**Identifying which of the crystals that contain nitrogen meets a set band gap**

Among 13 crystals that contain nitrogen, a crystal with a band gap of 3.12 eV, within 0.20 eV, was sought. Candidates were calculated one after another using HSE06 in the unnamed plane-wave code. The candidates and their known mean atomic mass were as follows.

```
candidate    structure  mean atomic mass (u)
AlN           wurtzite                 20.49
KCSN              Pbcm                 24.29
Si2N2O          Cmc2_1                 20.04
InN           wurtzite                 64.41
GaN           P6_3/mmc                 41.87
LaN          CsCl type                 76.46
BN         zinc blende                 12.41
GaN        zinc blende                 41.87
GaAlN2             R3m                 31.18
InN        zinc blende                 64.41
NH4I            P4/nmm                 24.16
GaN          rock salt                 41.87
GaAlN2            P3m1                 31.18
```

Earlier results for crystals that contain nitrogen showed that those with a higher mean atomic mass mostly had a smaller band gap. This guided the choice of candidates.

1. The first candidate was GaAlN2 (R3m), with a band gap of 4.02 eV.
2. To bring the value down toward the target, GaN (zinc blende) was taken next for its higher mean atomic mass of 41.87 u. The result was 3.01 eV.

The tolerance was met with this crystal, and the search ended.